The aim is a volume per atom of 8.28 Å³ for BN (P6_3/mmc), with a tolerance of 0.02 Å³. The required pressure is located by a series of LDA calculations in ABINIT. The settings considered here are restricted to 0, 0.5, 1 and 2 GPa.

At 0 GPa, a value of 8.75 Å³ is obtained. It is known that pressure lowers the volume per atom. With the current value too high, the calculation was therefore repeated at 1 GPa, which yielded 8.49 Å³. From a straight line through the two most recent results, the target is expected at about 1.81 GPa. The run is made at 2 GPa, the nearest available setting, and gives 8.29 Å³. With this value, the target of 8.28 Å³ is met within the tolerance, so the search was ended after three runs.